The search covers 8 crystals of space group Cmcm that contain iodine, looking for a minimum optical phonon frequency of 21 cm⁻¹ within 1 cm⁻¹. I calculated the minimum optical phonon frequency for one candidate at a time, with PBEsol in the unnamed code.

Earlier calculations give the bulk modulus for every candidate, listed here:

| candidate | bulk modulus (GPa) |
|---|---|
| SrBiIO2 | 41.38 |
| RbPbI3 | 15.76 |
| TlAg2I3 | 17.14 |
| CsAg2I3 | 11.38 |
| BaInIO2 | 34.04 |
| RbAg2I3 | 12.82 |
| InI | 20.99 |
| KAg2I3 | 13.74 |

Earlier results for crystals of space group Cmcm that contain iodine show that those with a higher bulk modulus mostly have a higher minimum optical phonon frequency. That gives a sensible way to choose which candidate to try. I started with BaInIO2, which gives 50 cm⁻¹. That is too high, so the next candidate should have a lower bulk modulus: KAg2I3, with a bulk modulus of 13.74 GPa. It gives 21 cm⁻¹. That is close enough to 21 cm⁻¹, so the search stops with this crystal.